We want the volume per atom of TiNiSi (Pnma) at 13.36 Å³, within 0.01 Å³. Calculations with CHGNet 0.3.0 in the chgnet package tell us which biaxial strain in the (001) plane achieves this. The answer has to come from a fixed set of settings, because runs are possible only at -1.5, 0, +1.5 and +3 %.

A first calculation at +3 % gives 13.45 Å³.

So far the result is too high. We know that stretching a crystal usually gives it more volume. This points us to +1.5 %, and the run there gives 13.36 Å³.

That value lies close enough to the target, 13.36 Å³, and we stop after two runs.